This section describes a search among 10 crystals that contain arsenic for one whose bulk modulus equals 44.0 GPa, within 2.0 GPa. Each candidate is calculated individually with PET-MAD-S 1.6 in UPET 0.3.1.

The following table gives the volume per atom of each candidate, taken from previous calculations.

```
candidate,volume per atom (Å³)
Al3Ga3Sb2As2P2 (Pm),23.893
Ru2AsP (Pmn2_1),14.369
ZnCdSnPbAs4 (I-4),27.483
AlGaIn3Sb4As (Cm),31.043
Ba2SnAs2 (Cmc2_1),33.302
In3SbAsP (P3m1),29.519
Cd2AsI (R-3m),26.925
Al5Ga2InSb2As6 (Pm),25.060
NaScAg2As2 (P-62m),19.768
ThSc3As4 (Pm-3m),22.983
```

Previous calculations on crystals that contain arsenic show a tendency for the bulk modulus to be lower when the volume per atom is larger. This tendency informs the choice of the next candidate. The first calculation is carried out for Al3Ga3Sb2As2P2 and yields a bulk modulus of 64.2 GPa. Being above the target, this result points to a crystal with a larger volume per atom. Cd2AsI, whose volume per atom is 26.925 Å³, gives 43.9 GPa. The value agrees with the target of 44.0 GPa within the tolerance, so this crystal is the one being looked for.